Out of 13 crystals that contain sulfur, we want the one with an effective hole mass of 0.634 mₑ, within 0.020 mₑ. Candidates are calculated in turn with LDA (VWN), using FLEUR. The atoms sit where a prior PBE+D3(BJ) relaxation put them.

For each candidate, the minimum direct gap is already known from earlier calculations, as listed here.

| candidate | structure | minimum direct gap (eV) |
|---|---|---|
| WSeS | P6_3mc | 1.7 |
| HfS2 | CdI2 type | 1.6 |
| Zr2SeS3 | P3m1 | 0.9 |
| HfPtS4 | P2/m | 0.8 |
| In2SeS | P-3m1 | 0.3 |
| WSeS | P-3m1 | 1.7 |
| ZrHfS4 | P-3m1 | 1.3 |
| MoS2 | R3m | 1.8 |
| Sn3SeS5 | P3m1 | 1.0 |
| MoS2 | P6_3/mmc | 1.7 |
| Sn3Se4S2 | R3 | 0.7 |
| CdSnS2 | R3m | 0.7 |
| WS2 | P6_3/mmc | 1.8 |

We can use what is known for crystals that contain sulfur. In earlier results, those with a larger minimum direct gap mostly had a larger effective hole mass, so that is how we pick.

First up is In2SeS, which gives 0.118 mₑ. That is too low, so the next pick has a larger minimum direct gap: MoS2 (R3m), at 1.8 eV. It gives 0.675 mₑ. That is too high, so the next pick has a smaller minimum direct gap: WSeS (P6_3mc), at 1.7 eV. It gives 0.715 mₑ. WSeS (P6_3mc) went the wrong way despite its minimum direct gap. So minimum direct gap alone does not decide it, and the search goes on. Since that is too high, we choose HfS2, with a smaller minimum direct gap of 1.6 eV, and obtain 0.615 mₑ. So this crystal is the one we were looking for.